Task: among 11 films that contain silicon, find one with an ionisation energy of 4.69 eV (tolerance 0.10 eV). Method: r2SCAN+D3(BJ), in VASP 6.6.1, one candidate per run. Structural relaxation was done separately, with PBEsol. The band gap of each candidate is known from earlier calculations:

\begin{tabular}{lrrr}
\hline
candidate & crystal structure & film & band gap (eV) \\
\hline
MgSiO3(100) & C2/m & 20.7 Å & 3.99 \\
Mg2Si2SO5(100) & – & 12 Å, S at the surface & 3.08 \\
SnSiO4(010) & Cmmm & 12.9 Å & 2.03 \\
SiGeSn(001) & C2/m & 16.0 Å, H-capped & 0.80 \\
CaMgSi(001) & Pnma & 16.5 Å & 0.24 \\
Mg2Si2SeO5(100) & – & 12 Å, Se at the surface & 1.24 \\
Si2GeN4(010) & P2\_1/m & 7.4 Å & 1.31 \\
Si3N4(0001) & P6\_3/m & 7.3 Å & 2.32 \\
Si2PbC3(11-20) & P3m1 & 9.9 Å & 0.56 \\
SiGeSn2(11-20) & R3m & 8.6 Å, H-capped & 1.22 \\
SiO2(100) & P4\_32\_12 & 10.1 Å & 2.91 \\
\hline
\end{tabular}

The choice is guided by earlier results for films that contain silicon, in which those with a larger band gap mostly also have a higher ionisation energy.

Run 1, Si2GeN4(010): 6.08 eV. Since the last result is too high, the next candidate has a smaller band gap: CaMgSi(001), at 0.24 eV, giving 2.62 eV. A straight line through the last two results puts the target at a band gap of about 0.88 eV. Nearest among those left: SiGeSn(001) (0.80 eV), which gives 4.70 eV. The target is 4.69 eV, and this crystal meets it. Total: three runs.